Adjusting pressure to reach a specified density of states near the Fermi level in TiCo6Mo (P-6m2)

For TiCo6Mo (P-6m2), the pressure is varied until the density of states near the Fermi level comes to 0.866 states/eV per atom, within 0.004 states/eV per atom. The calculations use LDA in GPAW 26.7.0. The crystal structures had been relaxed beforehand with r2SCAN. Calculations are limited to 0, 4, 8 and 16 GPa.

Starting at 0 GPa gives 0.956 states/eV per atom.

The value from the first run, taken at a range limit, exceeds the target. The search continues on the one open side with 4 GPa, which gives 0.931 states/eV per atom.

A straight line through the last two runs reaches the target at about 14.4 GPa. The nearest available setting is 16 GPa, which gives 0.868 states/eV per atom.

This is within the tolerance, and the search ends after three runs.